### Screening crystals that contain sulfur for a chosen value of the density

Here the search runs over 12 crystals that contain sulfur, seeking a density of 4.0 g/cm³ within 0.1 g/cm³. We compute one candidate at a time, with PET-MAD-S 1.6 in UPET 0.3.1.

As a guide, the following table lists the mean atomic mass of each candidate, which is known beforehand.

```
candidate,structure,mean atomic mass (u)
Zn6Cd2SeS7,Cm,57.5
MoS2O9,P4/mmm,25.3
Cd5Te4S,Cm,110.5
Cd2TeS,R3m,96.1
MgCu4S5,I-4,43.9
La2SnS2N2,P-6m2,69.8
Cs2TiAg2S4,P4_2/mcm,73.1
ZrSnSe2S2,Cm,72.0
PbAs2S4,Pnma,69.3
Ba2Ag2CS,P-6m2,89.1
Pb6TeS5,P2/m,127.6
Be3CdSeS3,Amm2,39.3
```

The choice is guided by what earlier results show for crystals that contain sulfur, namely that a higher mean atomic mass mostly comes with a higher density.

Our first choice is ZrSnSe2S2. Its density is 4.7 g/cm³.

Too high. The next candidate, Zn6Cd2SeS7, has a lower mean atomic mass (57.5 u) and gives 4.5 g/cm³.

That is too high, so next we take a crystal with a lower mean atomic mass: Be3CdSeS3, whose mean atomic mass is 39.3 u. It gives 3.7 g/cm³.

A linear estimate based on the last two results suggests a mean atomic mass of about 46.1 u. We therefore calculate MgCu4S5, whose mean atomic mass of 43.9 u is the nearest remaining, and find 4.0 g/cm³.

This is the crystal we were looking for, and the search ends here.